For NbReMo2S8 (Imm2), the biaxial strain in the (010) plane is sought that gives a density of 5.92 g/cm³, with a tolerance of 0.01 g/cm³. All runs use PBE+D3(BJ) in VASP. Calculations can be carried out at the following settings only: -1.5, -0.75, 0, +0.75 and +1.5 %.

An initial run at 0 % returns 5.77 g/cm³. At this stage the result is too low, and stretching a crystal usually lowers its density. Setting -0.75 % is therefore run next. It gives 5.84 g/cm³. The last two runs, joined by a straight line, place the target at about -1.61 %. At -1.5 %, the nearest setting available, the result is 5.92 g/cm³. The result agrees with the target of 5.92 g/cm³ to within the tolerance, so the search is complete after three runs.